Which biaxial strain in the (001) plane gives CaH2CClO3 (C2/m) an in-plane stress of 1.25 GPa, within 0.30 GPa? We find out by calculation with PET-MAD-S 1.6 in UPET. Only the settings -2, -1, +1 and +2 % are open to us.

The starting point is -1 %. There the value is -1.46 GPa. So far the value is too low. We know that more stretching needs more tensile stress. The search therefore moves to +1 %. The result is 1.28 GPa. This meets the target within the tolerance. The search took two runs. To hit exactly 1.25 GPa, interpolation suggests a setting of about +0.98 %.